### Maximum zone-centre phonon frequency without LO shift of SiC (P6_3mc) as a function of biaxial strain in the (11-20) plane

This section searches for the biaxial strain in the (11-20) plane that gives SiC (P6_3mc) a maximum zone-centre phonon frequency without LO shift of 868.57 cm⁻¹, with a tolerance of 3.00 cm⁻¹. All runs use PBEsol, as implemented in Quantum ESPRESSO. The available settings are limited to -1, 0, +1 and +2 %.

At 0 %, the first run yields 907.93 cm⁻¹. Being above the target, this result alone does not show which way to move. A run at -1 % gives 928.23 cm⁻¹. From a linear estimate through the last two points, the target lies at about +1.9 %. The run at the nearest available setting, +2 %, gives 866.88 cm⁻¹. At +2 %, with 866.88 cm⁻¹, the result lies within the tolerance, and the search ends after three runs.